Question for this entry: which of the 12 crystals that contain manganese reaches a maximum atomic spin moment of 3.976 μB (within 0.080 μB)? Each candidate gets its own PBEsol calculation in VASP. Listing the volume per atom of each candidate, taken from calculations done before:

```json
[
  {"candidate": "Mn2FeCoNi2Pt2", "structure": "P4mm", "volume per atom (Å³)": 12.4},
  {"candidate": "MnGaFeAs", "structure": "P2_1", "volume per atom (Å³)": 12.6},
  {"candidate": "Mn3GaCo4", "structure": "I4/mmm", "volume per atom (Å³)": 11.1},
  {"candidate": "MnCo3", "structure": "Cu3Au type", "volume per atom (Å³)": 10.1},
  {"candidate": "MnInNiCu", "structure": "P4/mmm", "volume per atom (Å³)": 13.7},
  {"candidate": "HfMnCu2S4", "structure": "I-42m", "volume per atom (Å³)": 19.4},
  {"candidate": "TaMnB4", "structure": "Pmmm", "volume per atom (Å³)": 8.4},
  {"candidate": "Mn3MoGe4", "structure": "R3", "volume per atom (Å³)": 13.6},
  {"candidate": "Li4Mn3NiO8", "structure": "R-3m", "volume per atom (Å³)": 8.2},
  {"candidate": "MnAu2Sn", "structure": "Heusler", "volume per atom (Å³)": 17.9},
  {"candidate": "Sr4MnPdO6", "structure": "C2/m", "volume per atom (Å³)": 14.6},
  {"candidate": "MnIr3", "structure": "Cu3Au type", "volume per atom (Å³)": 13.5}
]
```

For crystals that contain manganese, earlier results suggest that when the volume per atom is larger, the maximum atomic spin moment is mostly larger as well. That guides my next pick.

First run: Sr4MnPdO6, with a maximum atomic spin moment of 3.139 μB. That is too low, so next is a crystal with a larger volume per atom: MnAu2Sn, at 17.9 Å³. It gives 3.898 μB. Good enough: this crystal meets the target, and it took two runs.